For LiGaO2 (P4/mmm) we seek the share of Ga replaced by Al that brings its lattice parameter a to 2.8429 Å, allowing a tolerance of 0.0060 Å. The calculations are run with PBEsol in Quantum ESPRESSO. Only the settings 0, 33.3, 66.7 and 100 % can be computed. Intermediate values are not available.

Starting at 66.7 %, the result is 2.8815 Å.

Too high so far. To learn which way the value moves, we add a run at 33.3 %, which yields 2.9193 Å.

This was a step in the wrong direction. A run at 100 %, on the other side, returns 2.8406 Å.

This lies within the tolerance, so we are finished after three runs.

All of the calculations discussed so far are summarised below, in the order in which they were made.

<table>
<tr><th>share replaced (%)</th><th>a (Å)</th></tr>
<tr><td>66.7</td><td>2.8815</td></tr>
<tr><td>33.3</td><td>2.9193</td></tr>
<tr><td>100</td><td>2.8406</td></tr>
</table>